For Ba2TaBiO6 (R-3), the pressure is sought at which the lattice parameter c equals 14.0906 Å to within 0.0300 Å. Each run uses PBEsol in SIESTA. The available settings are limited to 0, 3, 6, 9 and 12 GPa.

The search begins at 0 GPa, with a result of 14.6242 Å. Given that pressure usually shortens the lattice parameters and that the present value is too high, the next run uses 3 GPa. Its result is 14.4838 Å. The last two runs, joined by a straight line, point to about 11.4 GPa. At 12 GPa, the nearest available setting, the result is 14.1061 Å. This meets the target of 14.0906 Å within the tolerance, and no further runs are needed.